We want the strain along [001] under uniaxial stress at which NiSi2 (fluorite) has a maximum zone-centre phonon frequency without LO shift of 335 cm⁻¹, give or take 1 cm⁻¹. To find it we run PBEsol calculations with VASP. What we have to work with is a fixed set of settings, namely 0, +1.2, +2.4 and +3.6 %.

Beginning at 0 %, the result is 330 cm⁻¹.

An extreme setting was tried first, and its value is too low. The search therefore moves to the remaining side, starting with +2.4 %, which yields 339 cm⁻¹.

A straight line through the last two runs reaches the target at about +1.3 %. The nearest setting we can use is +1.2 %, and it gives 335 cm⁻¹.

That result is within the tolerance, and the search ends.